## A crystal with a set maximum gap near the Fermi level, chosen from iron-doped crystals

One candidate at a time, HSE06 calculations in the unnamed code give the maximum gap near the Fermi level of 14 iron-doped crystals, with the aim of reaching 1.42 eV within 0.06 eV.

The following table lists the distance to the site's neighbours of each candidate, taken from earlier calculations.

| candidate | crystal structure | defect | mean distance to neighbours (Å) |
|---|---|---|---|
| Y2Si2O7 | C2/m | Fe-doped, cell of 33 atoms | 1.76 |
| Ge3N4 | P6_3/m | Fe-doped, cell of 42 atoms | 1.86 |
| Ge | P6_3/mmc | Fe-doped, cell of 48 atoms | 2.32 |
| CdSiP2 | I-42d | Fe-doped, cell of 40 atoms | 2.44 |
| BaSc2Se4O12 | P-1 | Fe-doped, cell of 38 atoms | 1.72 |
| Si | Cmcm | Fe-doped, cell of 36 atoms | 2.28 |
| GeO2 | P3_121 | Fe-doped, cell of 27 atoms | 1.76 |
| Cu2ZnSnS4 | I-42m | Fe-doped, cell of 32 atoms | 2.36 |
| HfO2 | P4_2/nmc | Fe-doped, cell of 48 atoms | 1.80 |
| Al2Ru | Fddd | Fe-doped, cell of 48 atoms | 2.60 |
| B | R-3m | Fe-doped, cell of 48 atoms | 2.04 |
| Al4C3 | R-3m | Fe-doped, cell of 49 atoms | 1.92 |
| CdGeP2 | I-42d | Fe-doped, cell of 32 atoms | 2.44 |
| MgZn6Te2Se5 | R3m | Fe-doped, cell of 42 atoms | 2.63 |

Since earlier results for iron-doped crystals show that those with a larger distance to the site's neighbours mostly have a smaller maximum gap near the Fermi level, the distance to the site's neighbours of each candidate offered a guide to where its maximum gap near the Fermi level would lie.

The search starts with Fe-doped HfO2, which gives a maximum gap near the Fermi level of 2.14 eV. With the value too high, a candidate with a larger distance to the site's neighbours follows. Fe-doped B, whose distance to the site's neighbours is 2.04 Å, gives 1.14 eV. The last two results, joined by a straight line, point to a distance to the site's neighbours of about 1.97 Å. Running Fe-doped Al4C3 (1.92 Å), the nearest remaining, gives 1.39 eV. The crystal therefore meets the condition, and no further candidates need to be checked.